Target: a density of 4.20 g/cm³ for TiSi2 (Fddd), within 0.01 g/cm³. Setting: biaxial strain in the (001) plane. Method: r2SCAN in the unnamed code. Calculations are available only at -2, -1, 0, +1 and +2 %.

The first run, at 0 %, gives 4.12 g/cm³. So far the value is too low. The next setting is −1 %, chosen because stretching a crystal usually lowers its density. It gives 4.20 g/cm³. The target is reached within the tolerance. In total, two runs were made.